# On the pressure required for a given change in volume per atom of Ti2MnOs (Heusler)

At which pressure does the change in volume per atom of Ti2MnOs (Heusler) come to -1.27 %, within 0.09 %? Calculations with SCAN, carried out in VASP, are used to answer this. The settings for which runs can be made are limited to 1.5, 3, 4.5 and 6 GPa. Values between or beyond these cannot be calculated.

The initial calculation at 4.5 GPa yields -1.81 %.

As the value falls short of the target and one point gives no direction, a second calculation is carried out at 1.5 GPa. It yields -0.62 %.

Taking the last two runs and assuming a straight line, the target is expected near 3.1 GPa. The nearest possible setting is 3 GPa, and it gives -1.22 %.

The result agrees with the target of -1.27 % within the tolerance, so the search is complete after three runs.